### Finding a crystal with a wanted Debye temperature among crystals that contain tantalum

We search 13 crystals that contain tantalum for a Debye temperature of 594.85 K, within 10.00 K. Candidates are calculated one by one with PET-MAD-S 1.6 in UPET 0.3.1.

The mean atomic mass of every candidate is known in advance. It is listed below.

```
candidate           structure  mean atomic mass (u)
Ta4InTe4Se4             F-43m                128.07
TaMo3As4                P-6m2                 96.06
Ta2Mo2Si7Ge              P4mm                 68.59
Ta4RuOs3                   C2                174.44
Ta2W2Si5Ge3                Pm                 90.66
KTaO3        cubic perovskite                 53.61
Ta8CN7                     Pm                 97.35
ZrTaV4                  F-43m                 79.32
Hf3TaSiGe                Aem2                136.19
ZrTa4C5                  C2/m                 87.51
Hf4Ta3C7                 C2/m                 95.78
TiTaAl3Ag                Amm2                 69.61
ZrHfTa2Si2               Fmm2                114.63
```

For crystals that contain tantalum, earlier results show that a higher mean atomic mass mostly goes with a lower Debye temperature. This guides the choice.

The first candidate is Ta8CN7. Its Debye temperature comes out as 336.51 K. This lies below the target. We move to a lower mean atomic mass and pick Ta2Mo2Si7Ge (68.59 u). It gives 595.05 K. The target was 594.85 K, and this crystal meets it. We stop after two runs.